## Ni7PdSi8 (Cm): finding the biaxial strain in the (010) plane that gives the wanted volume per atom

I want to know at which biaxial strain in the (010) plane the volume per atom of Ni7PdSi8 (Cm) reaches 12.37 Å³, within 0.01 Å³. I answer this with r2SCAN calculations in VASP. The available runs cover -1, 0, +1 and +2 % and nothing in between.

The first run, at 0 %, gives 12.28 Å³.

With the value too low, I used what is known from physics: stretching a crystal usually gives it more volume. That pointed me to +2 %, and the run gave 12.37 Å³. That is close enough, so no further runs were needed.